# Search for the strain along [010] under uniaxial stress at which Ba3Ti2SnO9 (Cmm2) reaches a set mean nearest-neighbour distance

Aim: the strain along [010] under uniaxial stress that brings the mean nearest-neighbour distance of Ba3Ti2SnO9 (Cmm2) to 2.1187 Å, within 0.0008 Å. Method: PBEsol in GPAW. I can run the calculations only at the following settings: -1.2, 0, +1.2 and +2.4 %.

At 0 %, the first calculation yields 2.1127 Å.

The result so far is too low. Since stretching a crystal usually moves its atoms apart, I move to +1.2 %, which gives 2.1190 Å.

The result lies within the tolerance. I end the search after two runs.

Interpolating between the runs, I would expect exactly 2.1187 Å at about +1.14 %.